Which of 11 crystals that contain germanium has a band gap of 3.283 eV, within 0.200 eV? The band gap is calculated with RPBE in GPAW, one candidate at a time. Before these calculations, the structures had been relaxed with PBEsol.

The table below gives the known mean atomic mass of each candidate.

```
candidate     structure  mean atomic mass (u)
Ge2Pb4TeSe4S       Amm2                   121
NiGe              P2_13                    66
Ge2N2O           Cmc2_1                    38
Mg2TiGeO6            R3                    27
Nb2GeO6              R3                    39
Ni2Pt2SiGe3          Pm                    94
NiGe          NiAs type                    66
SiGeO4               Pc                    27
HfGeO4          P-42_1m                    53
Pd2Ge             P-62m                    95
HfSiGe2O8            C2                    40
```

To choose among the candidates, we use what earlier results show for crystals that contain germanium: a higher mean atomic mass mostly comes with a smaller band gap.

The search begins with NiGe (NiAs type), whose band gap is 0.000 eV. Below the target. Next is Mg2TiGeO6, with a mean atomic mass of 27 u, which is lower. The calculation gives 3.379 eV. So this crystal meets the target 3.283 eV, and no further candidates need to be checked.